A target in-plane stress of -1.0 GPa for Fe13Co3 (P4/mmm), within 0.3 GPa, is approached by varying the biaxial strain in the (001) plane, with each run computed using SevenNet-0 in SevenNet. Calculations were restricted to -3, -1.5, +1.5 and +3 %.

A value of 5.0 GPa results from the initial calculation at +3 %. +1.5 % was tried next, because the value so far was too high and more stretching needs more tensile stress. It gave 2.0 GPa. The previous step brought the value closer to the target without reaching it. Continuing to -1.5 % gives -1.0 GPa. With this value, the target of -1.0 GPa is reached within the tolerance after three runs, and the search was stopped.